Using PBEsol in FLEUR, we look for the pressure that brings the minimum direct gap of Ta2Pb2O7 (Fd-3m) to 1.71 eV, within 0.01 eV. The crystal structures were relaxed beforehand with PBE, and these calculations start from those structures. Now, runs can be done at 0, 3, 6 and 12 GPa, but not at any other setting.

First we try 3 GPa. That gives 1.69 eV.
That is too low, and from a single run we can't tell which way to move, so the second run goes at 0 GPa. It gives 1.71 eV.
This lands close enough to 1.71 eV, so we are done after two runs.